**Search among crystals that contain tin for a given effective electron mass**

The question is which of 12 crystals that contain tin reaches an effective electron mass of 0.190 mₑ, within 0.040 mₑ. Candidates are calculated one after another using PBE in Quantum ESPRESSO 7.5.

From earlier calculations, minimum direct gap for each candidate is as follows.

<table>
<tr><th>candidate</th><th>structure</th><th>minimum direct gap (eV)</th></tr>
<tr><td>Zr2SnN4</td><td>Imma</td><td>1.45</td></tr>
<tr><td>BaSr2Ti2SnO9</td><td>P3m1</td><td>2.58</td></tr>
<tr><td>CsKSnH6O6</td><td>R3</td><td>3.50</td></tr>
<tr><td>BaSc2SnO6</td><td>R3</td><td>2.99</td></tr>
<tr><td>Rb4SnO4</td><td>P-1</td><td>2.26</td></tr>
<tr><td>ZrGe2SnO6</td><td>P4/mmm</td><td>1.60</td></tr>
<tr><td>VAlSn2O8</td><td>I-4</td><td>1.49</td></tr>
<tr><td>BaZr2SnO6</td><td>Pmm2</td><td>3.10</td></tr>
<tr><td>CsSnI3</td><td>P4/mbm</td><td>0.63</td></tr>
<tr><td>KLaSn2O6</td><td>P4/mmm</td><td>1.70</td></tr>
<tr><td>Na2SnPbI6</td><td>P4/m</td><td>1.12</td></tr>
<tr><td>ZrSiGe3SnN8</td><td>Pm</td><td>1.42</td></tr>
</table>

Among crystals that contain tin, a larger minimum direct gap has mostly gone with a larger effective electron mass in earlier results, so that guides which candidate to try.

The search begins with CsKSnH6O6, whose effective electron mass is 0.445 mₑ. That is too high, so the next candidate should have a smaller minimum direct gap: BaZr2SnO6, with 3.10 eV, which gives 0.798 mₑ. For BaZr2SnO6 the value moved away from the target, against the rule of thumb. The minimum direct gap alone does not decide, and the search continues. Since the value is too high, Rb4SnO4 is tried next for its smaller minimum direct gap of 2.26 eV. It gives 0.403 mₑ. A straight line through the last two results puts the target at a minimum direct gap of about 1.81 eV. Of those left, KLaSn2O6 comes nearest (1.70 eV) and gives 0.192 mₑ. That matches the target of 0.190 mₑ within the tolerance. Search done after four runs.